The aim is to find, among 10 films with (11-20) faces, one whose ionisation energy is 4.976 eV within 0.050 eV. Candidates are done one at a time, with LDA in CP2K 2026.2. The geometries come from an earlier relaxation with PBEsol. The table below gives the band gap of each candidate, taken from earlier calculations.

```
candidate          crystal structure    film  band gap (eV)
ZnS(11-20)                    P6_3mc   3.8 Å           3.08
CdTe(11-20)                 wurtzite  11.5 Å           1.51
Mg3ZnO4(11-20)                  R-3m   7.5 Å           1.19
In3AsP2(11-20)                  P3m1   8.4 Å           1.06
Si5Ge4C(11-20)                   R3m   3.8 Å           0.60
Al3InN4(11-20)                  P3m1   4.8 Å           1.10
Sn2TeSe(11-20)                  R-3m   4.3 Å           1.01
AlGa3As2P2(11-20)                R3m   7.9 Å           1.05
ScAlO3(11-20)                    R3c   5.1 Å           3.49
YScAlN3(11-20)                  P3m1   6.4 Å           1.31
```

For films with (11-20) faces, earlier results link band gap and ionisation energy. A larger band gap usually comes with a higher ionisation energy. The next candidate is chosen on this basis.

1. The first candidate is YScAlN3(11-20). Its ionisation energy comes out at 3.681 eV.
2. The result is below the target, so a crystal with a larger band gap comes next. This is ZnS(11-20), with 3.08 eV. Its result is 6.243 eV.
3. That is too high. The next candidate has a smaller band gap. It is CdTe(11-20), at 1.51 eV, and it gives 5.479 eV.

Nothing was found in three runs. By the search rule and the results so far, the band gap of the wanted crystal lies between 1.31 eV and 1.51 eV. No candidate left to try falls there. The closest was CdTe(11-20)'s, 5.479 eV.